At which biaxial strain in the (001) plane does the volume per atom of YN (rock salt) reach 14.09 Å³, within 0.03 Å³? Calculations with PBEsol in GPAW answer this. At settings other than -1.6, -0.8, 0, +0.8 and +1.6 %, no runs can be done.

First run: 0 %, giving 14.25 Å³. The value so far is too high. Since stretching a crystal usually gives it more volume, the next run moves to -0.8 %, which gives 14.07 Å³. The target of 14.09 Å³ is met within the tolerance, and the search is complete after two runs.